### Crystals that contain gallium: search for a crystal with the required effective hole mass

The task was to find which of 11 crystals that contain gallium has an effective hole mass of 0.76 mₑ, within 0.03 mₑ. The effective hole mass was calculated for one candidate at a time with mBJ in VASP. All calculations used structures previously relaxed at the PBE level.

Values of minimum direct gap for all candidates, taken from previous calculations, were as follows.

```
candidate      structure  minimum direct gap (eV)
AlGaIn2O6             R3                    3.827
Al6GaBAs8          P-42m                    1.792
LiGaS2               R3m                    2.797
Al6GaBP8           P-42m                    2.200
GaSb         zinc blende                    0.511
GaIn4N5              R3m                    0.728
Al2Ga4As3P3           Cm                    1.841
Al5GaN6             P31m                    4.769
AlGa2As2P           Imm2                    2.036
Ga5Sb2As2P            Cm                    0.780
AlGa6Sb2As5           Cm                    0.768
```

The candidates were ordered using a trend found in earlier results for crystals that contain gallium: those with a larger minimum direct gap mostly had a larger effective hole mass.

The search started with GaIn4N5, which gave 0.26 mₑ. Since the value fell short of the target, Al6GaBAs8 was chosen for its larger minimum direct gap of 1.792 eV. The result was 0.28 mₑ. With the result too low, the search moved to a larger minimum direct gap: LiGaS2 (2.797 eV), which gave 0.75 mₑ. The result met the target of 0.76 mₑ within the tolerance, so this was the crystal being sought.